Search of crystals of space group I-42m for a specified value of band gap

The aim is to identify which of 12 crystals of space group I-42m has a band gap of 3.37 eV, within 0.10 eV. The band gap is calculated for one candidate at a time, using LDA in CP2K. Prior to these calculations, all structures were relaxed with PBEsol. For all candidates, the mean atomic mass is available in advance. The values are as follows.

```
candidate  mean atomic mass (u)
MnCu2SnS4                 53.62
YTlSn2O6                  62.67
RbYSn2O6                  50.78
Ga4GeSn3                  88.46
Y2ScInF12                 35.35
CsYSn2O6                  55.52
KYSn2O6                   46.14
ScAl2BiO6                 40.39
AlGaAg2S4                 55.09
LaAl2BiO6                 49.78
FeCu2SnS4                 53.74
Zr3TiO8                   37.46
```

In earlier results for crystals of space group I-42m, those with a higher mean atomic mass have mostly shown a smaller band gap. The search makes use of this relation when selecting candidates. The search begins with LaAl2BiO6. Its band gap is calculated to be 2.29 eV. Since the result falls short of the target, the next candidate should have a lower mean atomic mass. Zr3TiO8, at 37.46 u, is selected and yields 3.32 eV. This is the crystal that was sought, and the search concludes here.